Which thickness of a hydrogen-capped film with (10-10) faces gives GeC (wurtzite) an ionisation energy of 4.40 eV, within 0.01 eV? Runs with PBE in Quantum ESPRESSO settle it. Only 8.4, 11.3, 14.1 and 16.9 Å are available as settings for the runs.

At 8.4 Å, the first result is 4.47 eV. Since the first run, at an extreme setting, came out too high, the search can only move in one direction. 11.3 Å is next and yields 4.40 eV. That meets the target 4.40 eV within the tolerance. Search complete after two runs.